The task is to find which of 11 crystals of space group P3m1 that contain rhodium comes to a density of states near the Fermi level of 1.681 states/eV per atom, allowing 0.030 states/eV per atom. The candidates are calculated with PBE in SIESTA, one at a time. The table below lists the known mean atomic mass for each of the candidates.

| candidate | mean atomic mass (u) |
|---|---|
| PtRhMo2 | 122 |
| CoRh | 81 |
| Co3Rh2Ru | 81 |
| Cu2PtRh | 106 |
| NiPt2Rh | 138 |
| Cu2AgRh | 84 |
| Al3CoRh | 49 |
| Co2PtRh | 104 |
| Al2NiRh | 54 |
| PtRhRu2 | 125 |
| NiRhRu | 88 |

Previous results for crystals of space group P3m1 that contain rhodium indicate that the density of states near the Fermi level is mostly higher where the mean atomic mass is higher. This relation guided the search.

Starting with Co2PtRh, the density of states near the Fermi level comes out as 1.131 states/eV per atom. This is too low, so the next candidate has a higher mean atomic mass: NiPt2Rh, with 138 u. It gives 1.683 states/eV per atom. With this value inside the tolerance, this crystal is the one that was looked for.